### Target in-plane stress of SiO2 (P6_222): search over biaxial strain in the (10-10) plane

Calculations with BKS in LAMMPS were used to determine the biaxial strain in the (10-10) plane at which the in-plane stress of SiO2 (P6_222) reaches 3.557 GPa, within 0.500 GPa. No settings other than -2, -1, +1 and +2 % were considered in the calculations.

The first run, at +1 %, gives 2.286 GPa.

The next run used +2 %, which gave 4.601 GPa. This setting was chosen on the side indicated by physics, since more stretching needs more tensile stress and the preceding value was too low. Between the neighbouring settings +1 % and +2 % the result passes through the target 3.557 GPa, but neither setting gives a value within the tolerance. A straight line through the two results meets the target at about +1.5 %. The closer setting is +2 %, with 4.601 GPa.